## The phonon-limited resistivity at 300 K of NbB2 (P6/mmm) as a function of pressure

Using r2SCAN in the unnamed plane-wave code, we search for the pressure at which NbB2 (P6/mmm) has a phonon-limited resistivity at 300 K of 9.8 μΩ cm, to within 0.1 μΩ cm. Calculations are available only at 0, 2, 4 and 6 GPa.

At 4 GPa, the first calculation yields 9.1 μΩ cm. With the value too low and only one point available, the direction is unclear. A second run at 2 GPa gives 9.4 μΩ cm.

The linear estimate from the last two runs places the target near −0.7 GPa. We run at 0 GPa, the closest available setting, and obtain 9.8 μΩ cm. The result meets the target of 9.8 μΩ cm within the tolerance, ending the search after three runs.